Question: which of the 15 tin-doped crystals has a substitution energy of 1.24 eV, within 0.10 eV? I calculate the substitution energy with r2SCAN in the unnamed code, one candidate at a time.

Earlier calculations give the following distance to the site's neighbours for the candidates:

```
candidate,crystal structure,defect,mean distance to neighbours (Å)
Ga2InP3,Cm,"Sn-doped, −3.6% biaxial strain in the (11-20) plane, cell of 24 atoms",2.5840
VO2,P4_2/mnm,"Sn-doped, cell of 24 atoms",2.0448
NiPdSi,P-62m,"Sn-doped, cell of 27 atoms",2.6213
GaIn3SbP3,R3m,"Sn-doped, cell of 32 atoms",2.6642
Ti2GaN,P6_3/mmc,"Sn-doped, cell of 32 atoms",2.9164
La2MgZn3Al4,P-4m2,"Sn-doped, cell of 30 atoms",2.7220
Cu2SiS3,Cc,"Sn-doped, cell of 36 atoms",2.4299
SiGe9,I-4,"Sn-doped, cell of 40 atoms",2.5911
Ga2Mo2C,P6_3/mmc,"Sn-doped, cell of 40 atoms",2.9334
SrAlGaS4,P4/nbm,"Sn-doped, cell of 28 atoms",2.5418
Th3Tl5,Cmcm,"Sn-doped, cell of 32 atoms",3.3049
YSi3,I4/mmm,"Sn-doped, cell of 32 atoms",2.7355
NiSb,NiAs type,"Sn-doped, cell of 32 atoms",2.6291
TaMoN2,P-6,"Sn-doped, cell of 36 atoms",2.2526
YScInN3,Imm2,"Sn-doped, cell of 54 atoms",2.2949
```

Earlier results for tin-doped crystals show that those with a larger distance to the site's neighbours mostly have a lower substitution energy. I use this to choose the next candidate. I start with Sn-doped SiGe9: 0.28 eV. Since the value is too low, I pick Sn-doped Cu2SiS3, whose distance to the site's neighbours is smaller at 2.4299 Å. Result: 0.94 eV. Drawing a straight line through the last two points, I expect the target near a distance to the site's neighbours of 2.3566 Å. I take Sn-doped YScInN3 (2.2949 Å) and get 1.26 eV. It matches 1.24 eV within the tolerance, so this is the crystal I wanted.